A hunt through films that contain selenium for a given ionisation energy

This search runs through 13 films that contain selenium, one PBE calculation in the unnamed code at a time, until an ionisation energy of 6.079 eV, within 0.060 eV, turns up. The table below shows the mean nearest-neighbour distance of every candidate, taken from earlier calculations.

```
candidate,crystal structure,film,mean nearest-neighbour distance (Å)
Pb2SeS(110),P4mm,12.3 Å,2.8040
Rb2Se(110),antifluorite,17.2 Å,3.4522
Cd6TeSe2S3(10-10),P31m,6.5 Å,2.5528
ZnCd3Te2Se2(11-20),P3m1,11.1 Å,2.6391
Cd2TeSe(11-20),R3m,4.5 Å,2.6549
K2Au2GeSe4(010),Fddd,7.0 Å,2.6122
MgHgTeSe(11-20),R3m,13.5 Å,2.6689
AlCuSe2(110),I-42d,4.0 Å,2.3560
Pb3Se2S(001),Immm,19.6 Å,2.9636
MgZnSeS(11-20),P3m1,10.1 Å,2.3969
Bi2Sb2Te5Se(010),Cm,6.4 Å,2.8292
Cd4SeS3(11-20),P3m1,6.4 Å,2.5211
LiInSe2(010),Pna2_1,12.8 Å,2.5525
```

In earlier results for films that contain selenium, candidates whose mean nearest-neighbour distance is larger mostly have an ionisation energy that is lower. This guides which one the search tries.

First up is Cd4SeS3(11-20), yielding 6.003 eV. To raise the value, we try MgZnSeS(11-20), with a mean nearest-neighbour distance of 2.3969 Å, which is smaller. It returns 6.037 eV. The result meets the target of 6.079 eV, so this crystal is the answer.